The bulk modulus of CaF2 (fluorite) should come to 99.8 GPa (tolerance 0.8 GPa). The share of Ca replaced by Cd is varied, and each setting is calculated with PET-OMAD-S in UPET. Runs can be done only at 0, 25, 50, 75 and 100 %.

First run at 0 %: 82.7 GPa. Too low on the first run, which already used an extreme setting. The remaining choices all lie on one side. Trying 25 %: 92.6 GPa.

Straight-line estimate: 43 %. The run at 50 %, nearest to it, yields 98.3 GPa. Moving further in the same direction, to 75 %, gives 102.2 GPa. No setting meets the tolerance. The target of 99.8 GPa lies between the results of 50 % and 75 %, which are neighbours, but neither is close enough. Closest is 50 %, at 98.3 GPa. A straight line between the two results reaches the target at about 60 %.